# Which pressure gives the mean nearest-neighbour distance we want for Zr2SiC (Pmmn)

We want the pressure at which Zr2SiC (Pmmn) has a mean nearest-neighbour distance of 2.355 Å, to within 0.001 Å. To find it we run PET-OMat-S in UPET at several settings. The setup allows runs at 0, 1.5, 3 and 4.5 GPa and at nothing in between.

Starting point: 0 GPa, which gives 2.374 Å. Our last value was too high, and since pressure usually brings the atoms closer together, we know where to look next. The run at 3 GPa gives 2.361 Å.

A straight line through the last two runs reaches the target at about 4.4 GPa. The nearest setting we can use is 4.5 GPa, and it gives 2.355 Å. That is within the tolerance, so the search ends here.